# Finding the biaxial strain in the (001) plane that gives H2O (I4_1/amd) a chosen minimum direct gap

We want to know at which biaxial strain in the (001) plane the minimum direct gap of H2O (I4_1/amd) comes to 7.491 eV, allowing a deviation of 0.005 eV. Calculations with HSE06@PBE in GPAW give the answer. The structures used here come from an earlier relaxation with PBE+D3(BJ), not with the method of the present calculations. You may choose only among -1, -0.5, 0, +0.5 and +1 %, since no other settings can be run.

The first run, at -0.5 %, gives 7.562 eV.

This is too high, and a single run does not show which way to go. So a second run is made at 0 %. It gives 7.537 eV.

From the last two runs, a linear estimate gives about +0.92 %. The run at +1 %, the nearest setting available, yields 7.488 eV.

This meets the tolerance, and the search finishes.